At which thickness of a film with (110) faces does AgGaS2 (I-42d) reach a band gap of 2.149 eV, within 0.020 eV? We answer that by running r2SCAN+D4 calculations in the unnamed code. We can only run it at 4.1, 6.1, 8.2 and 10.2 Å, so those are the settings to pick from.

The first run, at 6.1 Å, gives 2.373 eV. The value is above the target, but one run doesn't tell us which way to move. At 4.1 Å we get 2.888 eV.

That step took us further off, so we switch sides and try 10.2 Å. It gives 2.148 eV. That lands inside the tolerance around the target of 2.149 eV, so we stop.